The question: at which strain along a shortest lattice vector under uniaxial stress does the density of states near the Fermi level of ReMoSe4 (single layer) reach 0.497 states/eV per atom, within 0.005 states/eV per atom? We answer it with PBE calculations in Quantum ESPRESSO 7.5. The setting is limited to a fixed set. It can take 0, +0.75, +1.5 and +2.25 %, and nothing in between.

The first run is at 0 %. It gives 0.471 states/eV per atom.

As the first run was made at an end of the range and fell short, there is just one direction left to explore. Trying +1.5 % gives 0.530 states/eV per atom.

Draw a straight line through the last two points. It hits the target near +0.66 %. The next run is at +0.75 % and gives 0.498 states/eV per atom.

This meets the target of 0.497 states/eV per atom. The search took three runs.